The strain along [0001] under uniaxial stress at which the band gap of Cd5Se2S3 (R3m) reaches 0.487 eV, within 0.004 eV, is sought by calculations with PBEsol in Quantum ESPRESSO. No settings other than -0.75, 0, +0.75 and +1.5 % can be used for runs.

The search is started at −0.75 %, where 0.572 eV is obtained. +0.75 % was chosen next and gave 0.518 eV. It was selected because the first run, made at an extreme setting, gave a value that was too high, which leaves only the settings on one side. A straight-line estimate through the last two points gives about +1.61 %. The nearest available setting is +1.5 %, and it yields 0.488 eV. At +1.5 %, the value of 0.488 eV lies within the tolerance of the target, and the search is ended after three runs.